Question: what strain along [1-100] under uniaxial stress gives AsI3 (R-3) a density of 5.118 g/cm³, within 0.004 g/cm³? The runs below use rev-vdW-DF2 as implemented in VASP 6.6.1. I can run calculations only at the following settings: -1.6, -0.8, 0, +0.8 and +1.6 %.

Run one, at -0.8 %: 5.165 g/cm³. My current result is too high, and stretching a crystal usually lowers its density. I therefore chose +0.8 % and obtained 5.120 g/cm³. This meets the target within the tolerance, which ends the search after two runs.